## HgSe (zinc blende): finding the thickness of a film with (110) faces that gives the wanted electron affinity

Here we look for a thickness of a film with (110) faces that brings the electron affinity of HgSe (zinc blende) to 5.023 eV. The tolerance is 0.040 eV. The runs use PBE in VASP 6.6.1. The calculations can be done at 4.4, 6.6, 8.9 and 11.1 Å. No other settings are available.

The first try is at 4.4 Å, and it gives 4.296 eV. The first run sat at one end of the settings, and the value was too low. There is nowhere to go but the other way. So the next run uses 6.6 Å, which gives 4.693 eV. That step went the right way, but not far enough. The next run is at 8.9 Å, further on. It gives 4.788 eV. The value moved toward the target, but not all the way. The next setting is 11.1 Å, further on. There we get 5.010 eV. That is within the tolerance, so the search stops here.